**Screening crystals of space group P-6 for a specified density**

Calculations with AM05 in VASP 6.6.1 are used to find, among 8 crystals of space group P-6, one whose density equals 7.0 g/cm³ within 0.2 g/cm³. One candidate is calculated at a time. Listed below is the mean atomic mass of each candidate, which is known beforehand.

| candidate | mean atomic mass (u) |
|---|---|
| Ti3Co3Si2Ge | 50 |
| Ta3Co3Si2Ge | 94 |
| Pd6Si2Ge | 85 |
| Ti3Co3SiGe2 | 55 |
| Zr5TiO6 | 50 |
| Hf3Co3Si2Ge | 93 |
| Nb3Co3Si2Ge | 65 |
| Zr3Co3Si2Ge | 64 |

For crystals of space group P-6, earlier results indicate that mean atomic mass and density mostly rise together. Candidates with a higher mean atomic mass are therefore expected to have a higher density.

Pd6Si2Ge is taken first. Its density comes out as 10.0 g/cm³. To bring the result down, a crystal with a lower mean atomic mass is chosen, namely Zr3Co3Si2Ge at 64 u, and it yields 7.4 g/cm³. As the result exceeds the target, the next candidate should have a lower mean atomic mass. Ti3Co3SiGe2, with 55 u, yields 7.0 g/cm³. As the result falls within the tolerance, this crystal is the one the search was for.